## Screening bismuth-doped crystals by substitution energy

We have been working through 16 bismuth-doped crystals to find one with a substitution energy of 1.7 eV, within 0.2 eV, by calculating the substitution energy of each candidate in turn with r2SCAN+D3(BJ) in the unnamed code.

Earlier calculations have already given the change in volume per atom for every candidate, and these values are collected in the following table.

```
candidate,crystal structure,defect,change in volume (%)
Ga2TeS2,I4_1md,"Bi-doped, cell of 40 atoms",0.153
WMoSeS3,P3m1,"Bi-doped, cell of 24 atoms",5.471
As2S3,P2_1/c,"Bi-doped, cell of 40 atoms",0.930
PtTe2,CdI2 type,"Bi-doped, cell of 27 atoms",0.291
GaS,R-3m,"Bi-doped, cell of 52 atoms",1.829
MgSe,rock salt,"Bi-doped, cell of 54 atoms",1.472
SiS2,P2_1/c,"Bi-doped, cell of 36 atoms",4.060
CdSbS2Br,C2/m,"Bi-doped, cell of 30 atoms",3.326
TaSe2,P-6m2,"Bi-doped, cell of 36 atoms",0.750
HfSe2,CdI2 type,"Bi-doped, cell of 27 atoms",0.929
HfPtTe2Se2,P3m1,"Bi-doped, cell of 24 atoms",-1.397
TaS2,R-3m,"Bi-doped, cell of 24 atoms",2.952
Hf2TeSeS2,P3m1,"Bi-doped, cell of 24 atoms",-0.399
Ta2Sn3Se10,C2/m,"Bi-doped, cell of 30 atoms",1.311
GeSe2,I-42d,"Bi-doped, cell of 48 atoms",1.736
BaAu2SnS4,C222_1,"Bi-doped, cell of 32 atoms",0.336
```

Earlier results for bismuth-doped crystals show that those with a larger change in volume per atom mostly also have a higher substitution energy, and this was used to guide the choice of candidates. For Bi-doped WMoSeS3, the first candidate, the substitution energy turned out to be 6.0 eV. The result was too high. We therefore chose a candidate with a smaller change in volume per atom, Bi-doped HfSe2 with 0.929 %, and obtained 3.2 eV. With the value above the target, we moved to Bi-doped Hf2TeSeS2, whose change in volume per atom of -0.399 % is smaller, and found 1.6 eV. This is the crystal that was sought, so the search ended here after three runs.